A wanted uniaxial stress for Na2CaIN (P4/mmm) by adjusting the strain along [100] under uniaxial stress

The question is which strain along [100] under uniaxial stress gives Na2CaIN (P4/mmm) a uniaxial stress of 1.1 GPa, with a tolerance of 0.1 GPa. PBE calculations in CP2K settle it. Runs are restricted to -3, -1.5, +1.5 and +3 %, and the search is confined to these settings.

At -1.5 %, the first calculation gives -0.7 GPa. It is known that more stretching needs more tensile stress. Because the current value is too low, the next run used +1.5 % and obtained 0.6 GPa. A linear estimate puts the target at roughly +2.7 %, so the next run is at +3 %, the closest setting. It gives 1.1 GPa. Since the result is within the tolerance, the search ends.